### Among crystals of space group I-42d: a crystal with a specified mean nearest-neighbour distance

Calculations with MS1 in VASP are run on one candidate at a time to find which of 8 crystals of space group I-42d has a mean nearest-neighbour distance of 2.413 Å, within 0.020 Å. Listed below is the mean atomic mass of each candidate, known beforehand.

```json
[
  {"candidate": "SiPbP2", "mean atomic mass (u)": 74.3},
  {"candidate": "SiPbAs2", "mean atomic mass (u)": 96.3},
  {"candidate": "SiSnAs2", "mean atomic mass (u)": 74.2},
  {"candidate": "CdSiP2", "mean atomic mass (u)": 50.6},
  {"candidate": "CaTiN2", "mean atomic mass (u)": 29.0},
  {"candidate": "TiZnN2", "mean atomic mass (u)": 35.3},
  {"candidate": "SiSnP2", "mean atomic mass (u)": 52.2},
  {"candidate": "GePbAs2", "mean atomic mass (u)": 107.4}
]
```

In crystals of space group I-42d, as earlier results show, a larger mean nearest-neighbour distance mostly accompanies a higher mean atomic mass. The search uses this as a guide.

A first calculation, for CdSiP2, gives 2.336 Å. The result falls short, so a higher mean atomic mass is tried: SiSnP2, at 52.2 u, gives 2.400 Å. That matches the target of 2.413 Å within the tolerance, so this is the crystal looked for, found after two runs.